Setting the in-plane stress of Mg3Sb2 (P-3m1) by variation of biaxial strain in the (0001) plane

The aim is to find the biaxial strain in the (0001) plane that brings the in-plane stress of Mg3Sb2 (P-3m1) to -3.35 GPa, within a tolerance of 0.30 GPa. The calculations are carried out with PBEsol in VASP. Calculations could be carried out only at the following settings: -3, -1.5, +1.5 and +3 %.

A first calculation was made at -1.5 %. It gave -1.63 GPa. Given that more stretching needs more tensile stress, a value that is too high indicates on which side the next setting should lie. Accordingly, -3 % was chosen and gave -3.48 GPa. The target is thus met within the tolerance, and the search concludes.